At which pressure does BP (wurtzite) have a Poisson's ratio of 0.2087, within 0.0030? This is determined with PET-OMAD-S calculations in UPET. The available settings are limited to 0, 4, 8 and 16 GPa. No other values can be run.

The search begins at 0 GPa, with a result of 0.1698. The opening run at the end of the available range fell short of the target. With one side excluded, 4 GPa is tried next. It gives 0.1925. The last two runs, joined by a straight line, meet the target at roughly 6.9 GPa. The next run is at 8 GPa: 0.2076. That meets the target within the tolerance. The search stops here after three runs.